This search looks for the share of Ta replaced by Nb at which the band gap of TaNO (C2/m) equals 3.27 eV within 0.06 eV. Each run is an HSE06@PBE calculation in GPAW. For the structures, I used the result of a relaxation with r2SCAN done before these runs. In this workflow I am limited to the settings 0, 25, 75 and 100 %.

Starting at 75 %, I get 3.08 eV. Too low so far. I need a second point to see the direction, and the run at 25 % gives 3.38 eV. The search ends without a match. The target of 3.27 eV lies between the results for 25 % and 75 %, two neighbouring settings, but neither result is within the tolerance. The closest is 25 %, with 3.38 eV. A straight line between the two results reaches the target at about 43 %.